Which of these 11 crystals of 5 elements has an effective electron mass of 0.643 mₑ, within 0.020 mₑ? I calculated the effective electron mass one candidate at a time with PBEsol in the unnamed plane-wave code. For each candidate, the minimum direct gap from earlier calculations is as follows.

\begin{tabular}{lrr}
\hline
candidate & structure & minimum direct gap (eV) \\
\hline
YAlGaInO6 & R3 & 2.91 \\
ZrHfSn2Pb4O12 & Amm2 & 2.42 \\
Lu2Sc2Ga2InN7 & Imm2 & 1.00 \\
Sc4Al2GaInN8 & P2/m & 0.80 \\
BaSrZrTiO6 & Pmmm & 2.42 \\
YSc2GaSiO8 & Cm & 3.52 \\
CsLiTaNbO6 & R3m & 2.80 \\
MgScGaSnN4 & Pm & 1.23 \\
BaSrHfTiO6 & P4\_2/mmc & 2.42 \\
ZnCuAgGeS4 & I-4 & 0.31 \\
AlGaIn2As3P & Cm & 0.45 \\
\hline
\end{tabular}

The choice leans on earlier results for crystals of 5 elements, where a larger minimum direct gap has mostly meant a larger effective electron mass.

Candidate 1 is ZnCuAgGeS4, with an effective electron mass of 0.089 mₑ.

That's too low, so next is a crystal with a larger minimum direct gap: ZrHfSn2Pb4O12, at 2.42 eV. It gives 0.339 mₑ.

Too low. Going to a larger minimum direct gap, I picked YSc2GaSiO8 (3.52 eV), which gives 0.629 mₑ.

So this crystal is the one, and no further candidates need checking.